For Cd2AsI (P-6m2), the aim was to find the pressure at which the Fermi velocity reaches 4.91 ×10⁵ m/s, to within 0.01 ×10⁵ m/s. The calculations were made with r2SCAN in GPAW. The calculations can only be carried out at 0, 0.5, 1 and 2 GPa, so the answer is limited to these settings.

At 0 GPa, the first calculation gave 4.65 ×10⁵ m/s. 1 GPa was tried next, because the first run, made at the end of the range of settings, gave a value that was too low and left candidates on one side only. It gave 4.78 ×10⁵ m/s.

The last two runs, joined by a straight line, suggest about 2.00 GPa. At 2 GPa, the nearest setting available, the result was 4.91 ×10⁵ m/s. As this is within the tolerance, no further runs were needed. The search took three runs in total.